The aim is to find the biaxial strain in the (0001) plane at which Al2O3 (R-3c) reaches a volume per atom of 8.419 Å³, to within 0.010 Å³. We use rigid-ion Morse calculations, run in LAMMPS 22 Jul 2025. We can only run the calculation at -1, -0.5, 0, +0.5 and +1 %.

The first run, at 0 %, gives 8.337 Å³.
The value so far is too low. Since stretching a crystal usually gives it more volume, the next setting to try is +0.5 %, which gave 8.396 Å³.
The last step helped but did not go far enough, so we move on to +1 %. The result there is 8.454 Å³.
The target of 8.419 Å³ lies between the results for +0.5 % and +1 %, which are neighbouring settings, but neither is within the tolerance. The closer one is +0.5 %, with 8.396 Å³. A straight line between the two results reaches the target at about +0.70 %.